### Lattice parameter c of Si3Sn (R3m) as a function of share of Si replaced by Pb

Which share of Si replaced by Pb gives Si3Sn (R3m) a lattice parameter c of 7.3069 Å, within 0.0700 Å? Runs with PBE in VASP settle it. Runs are possible only at the following settings: 0, 16.7, 50, 83.3 and 100 %.

The first run, at 0 %, gives 7.0843 Å. Starting at the extreme setting left a value that is too low. Every remaining setting lies on one side. The next run uses 16.7 % and gives 7.3060 Å. Close enough to the target. Search finished after two runs.